The target is an electron affinity of 1.403 eV within 0.100 eV. Candidates are 11 films that contain oxygen, calculated successively with LDA in Quantum ESPRESSO. Before these calculations, each structure was relaxed with r2SCAN.

Each candidate's band gap, taken from earlier calculations, is listed in the table.

```
candidate       crystal structure    film  band gap (eV)
SiGeO4(001)               P-42_1m  16.8 Å            1.0
LaVO4(110)               I4_1/amd  10.5 Å            2.8
LaSO(110)                    Cmce  10.7 Å            1.7
ZrGeO4(001)                I4_1/a  10.5 Å            3.8
BaGeO3(001)            P2_12_12_1  19.3 Å            3.3
CsClO3(11-20)                 R3m  12.7 Å            5.2
SnSiO4(010)              P2_12_12   9.8 Å            1.9
LiInSi2O6(001)               C2/c  10.1 Å            1.6
KClO3(010)                 P2_1/m  16.8 Å            5.1
TaNO(001)                  P2_1/c  10.3 Å            1.8
ZnO(110)              zinc blende  11.3 Å            1.1
```

Among films that contain oxygen, a larger band gap has mostly gone with a smaller electron affinity in earlier results, and this guides the search.

1. We start with ZrGeO4(001), whose electron affinity comes out as 3.995 eV.
2. To lower the result, the next candidate has a larger band gap: CsClO3(11-20) at 5.2 eV, yielding 1.359 eV.

This crystal meets the target of 1.403 eV, ending the search after two runs.